At which pressure does the lattice parameter a of Nb3Mo3C4 (P4mm) reach 3.110 Å? We allow a tolerance of 0.002 Å and find the answer with r2SCAN calculations in VASP 6.6.1. The settings available to us are limited to 0, 2.5, 5 and 7.5 GPa, so the search has to stay within these values.

The first run, at 0 GPa, gives 3.133 Å.

Let us use what we know from physics. The current value is too high, and pressure usually shortens the lattice parameters. That points us toward 5 GPa, and the calculation gives 3.115 Å.

A straight line through the last two runs reaches the target at about 6.4 GPa. The nearest setting available is 7.5 GPa, and it gives 3.106 Å.

Between 5 GPa and 7.5 GPa there is no further setting to try, and the target of 3.110 Å falls between their results. Since neither lies within the tolerance, no setting matches. Of the two, 7.5 GPa comes closest, giving 3.106 Å. Joining the two results by a straight line, we would reach the target at about 6.4 GPa.